Which of 14 crystals of three elements has a density of 3.4 g/cm³, within 0.3 g/cm³? The density is calculated with r2SCAN+rVV10 in VASP 6.6.1, one candidate at a time.

Each candidate's mean atomic mass is known beforehand and listed below.

| candidate | mean atomic mass (u) |
|---|---|
| ZrHfN2 (P-6m2) | 74.4 |
| Mg2SO (P4/mmm) | 24.2 |
| B4PN3 (Imm2) | 14.5 |
| As4SeS (P-3m1) | 68.5 |
| InBN2 (P-62m) | 38.4 |
| SiGeSn2 (P-4m2) | 84.5 |
| HfTiC2 (P3m1) | 62.6 |
| GePb6C5 (P3m1) | 114.7 |
| Si7GeC6 (R3m) | 24.4 |
| HfSnO3 (cubic perovskite) | 69.0 |
| Zr3TiO8 (I-42m) | 37.5 |
| AlGaO3 (R-3c) | 28.9 |
| Ru4Si3Ge (R3) | 70.1 |
| TiPtSe4 (C2/m) | 93.1 |

Earlier results for crystals of three elements show that a higher mean atomic mass mostly goes with a higher density. This guides the choice among the candidates.

For AlGaO3, the first candidate, the density is 5.3 g/cm³.

To bring the value down, B4PN3 with a lower mean atomic mass (14.5 u) is calculated next: 2.2 g/cm³.

A straight line through the last two results puts the target at a mean atomic mass of about 20.1 u. Of those left, Mg2SO comes nearest (24.2 u) and gives 2.9 g/cm³.

This is too low, so a crystal with a higher mean atomic mass comes next: Si7GeC6, with 24.4 u. It gives 3.4 g/cm³.

The result is within the tolerance, and this crystal is the one sought.